Setting the band gap of Si2GeN4 (Pm) through the biaxial strain in the (001) plane

Take Si2GeN4 (Pm). We change its biaxial strain in the (001) plane until the band gap is 5.012 eV, within 0.040 eV. The calculations are HSE06@PBE, done in GPAW. One point on the geometry. The structures come from an earlier relaxation with PBEsol. There are runs at -1.5, 0, +1.5 and +3 %. Those are the only settings we can use.

Start with 0 %. The value comes out at 5.240 eV. The result is too high. We need a second point to see the trend. At +3 % we get 4.686 eV.

A linear estimate from the last two points puts the target near +1.2 %. We run at +1.5 %, the closest available setting. That gives 4.998 eV. That result falls inside the tolerance. The search ends here, with three runs in total.